The aim was to identify the strain along [111] under uniaxial stress at which GaP (zinc blende) has a uniaxial stress of -3.58 GPa, within 0.30 GPa. To this end, LDA calculations were carried out with CP2K 2026.2. No runs are possible at settings other than -2, -1, +1 and +2 %.

The search was started at +2 %, where 3.32 GPa was found.

The value obtained so far was too high. Since more stretching needs more tensile stress, the search moved to -1 %, which gave -1.70 GPa.

A straight line through the last two runs reaches the target at about -2.1 %. The nearest available setting, -2 %, gave -3.44 GPa.

The target of -3.58 GPa is thus met within the tolerance, and the search was concluded after three runs.